To find which of 11 crystals of space group P2_1/m has a mean nearest-neighbour distance within 0.040 Å of 2.705 Å, I calculated the candidates in turn with MACE-MPA-0, using MACE 0.3.16. The table below gives the mean atomic mass of each candidate, known before the search.

| candidate | mean atomic mass (u) |
|---|---|
| LaYO3 | 55 |
| Pt2SiGe | 123 |
| SiGe | 50 |
| TiTaNb2Re4 | 145 |
| Sn3Te2 | 122 |
| Hf2GeN4 | 69 |
| Na3MnPCO7 | 21 |
| CdSn2Te2Se | 114 |
| BaTeO3 | 63 |
| PtIrSiGe | 122 |
| Ca2FeSbO6 | 35 |

For crystals of space group P2_1/m, previous results suggest that a higher mean atomic mass tends to mean a larger mean nearest-neighbour distance, and I picked candidates accordingly. For BaTeO3, my first calculation, I got 2.077 Å. As the last result was too low, the search moved to a higher mean atomic mass and took Pt2SiGe (123 u), giving 2.456 Å. That was too low. I tried TiTaNb2Re4 next, with a mean atomic mass of 145 u, which is higher, and found 2.695 Å. So this is the crystal I was looking for, and I stopped after three runs.